**Selecting a crystal with a prescribed density from crystals of the Cu3Au type that contain palladium**

This section searches 10 crystals of the Cu3Au type that contain palladium for a density of 14.24 g/cm³, with a tolerance of 0.20 g/cm³. Each candidate is calculated in turn with PBEsol using SIESTA.

Each candidate's mean atomic mass is known in advance and appears in the following table.

```
candidate	mean atomic mass (u)
Cu3Pd	74.26
ScPd3	91.05
YPd3	102.04
PdPt3	172.91
HfPd3	124.44
LuPd3	123.56
Pd3Pt	128.59
AuPd3	129.06
Pd3Sn	109.49
MnPd3	93.55
```

For crystals of the Cu3Au type that contain palladium, earlier results indicate that the mean atomic mass and the density mostly rise together: a higher mean atomic mass tends to accompany a higher density. The choice of candidates follows this. For MnPd3, the first candidate, the calculation gives 10.87 g/cm³. Too low a value calls for a higher mean atomic mass, so HfPd3 (124.44 u) follows. It gives 13.41 g/cm³. A straight line through the previous two results reaches the target at a mean atomic mass of about 134.53 u. Calculating AuPd3, the closest remaining candidate at 129.06 u, gives 14.17 g/cm³. This crystal matches the target 14.24 g/cm³, so the search stops here after three runs.